We sought the biaxial strain in the (001) plane at which the density of NbWO4 (Cmmm) reaches 7.869 g/cm³, within 0.020 g/cm³, using PBE calculations in CP2K 2026.2. Runs can be carried out only at 0, +1.2, +2.4 and +3.6 %, with no intermediate settings.

The search starts at 0 % with a result of 8.122 g/cm³. With the current value too high, the choice of the next setting follows from the fact that stretching a crystal usually lowers its density. Accordingly, +1.2 % is calculated next and yields 7.998 g/cm³. According to a linear estimate from the last two runs, the target is reached at about +2.4 %. At +2.4 %, the closest available setting, we find 7.867 g/cm³. This agrees with the target of 7.869 g/cm³ within the tolerance, and the search therefore ends here.

The table below lists all of the runs described above, in the order in which they were carried out.

```
strain (%)  density (g/cm³)
0                     8.122
1.2                   7.998
2.4                   7.867
```